This experiment determines, with PET-MAD-S 1.6 in UPET, the biaxial strain in the (0001) plane at which SrCuSb (P6_3/mmc) has a volume per atom within 0.050 Å³ of 26.401 Å³. The available settings are limited to 0, +1, +2 and +3 %, and each run uses one of these.

First setting: +3 %. Result: 27.114 Å³. At this stage the result is too high, and stretching a crystal usually gives it more volume. Setting +1 % is therefore run next. It gives 26.422 Å³. This is within the tolerance, and the search ends.